Which of the crystals of space group Pmm2 has the wanted band gap

I search 12 crystals of space group Pmm2 for a band gap of 2.166 eV, allowing 0.090 eV. One candidate at a time, I compute the band gap with HSE06 in VASP. The structures used here had already been relaxed with r2SCAN.

Known in advance is the mean atomic mass of each candidate, as follows.

```
candidate   mean atomic mass (u)
GaIn3As4                    89.2
Sc6AlInN8                   32.7
Cr2TlBiO6                   61.3
AlIn5As4P2                  80.2
Ga4Sb3As                    89.9
TlMo2BiO6                   70.1
GaIn3P4                     67.3
TlW2BiO6                    87.7
GaIn3Sb4                   112.7
ZrHfGe2O6                   51.1
Sc3Al2InN6                  32.3
HgPbTeS                    141.9
```

I choose using a trend from earlier results for crystals of space group Pmm2: where the mean atomic mass is higher, the band gap is mostly smaller. The first candidate is Sc6AlInN8. Its band gap is 1.460 eV. The result is below the target. Next I try Sc3Al2InN6, whose mean atomic mass is lower (32.3 u), and obtain 2.159 eV. That matches the target of 2.166 eV within the tolerance, so I stop here.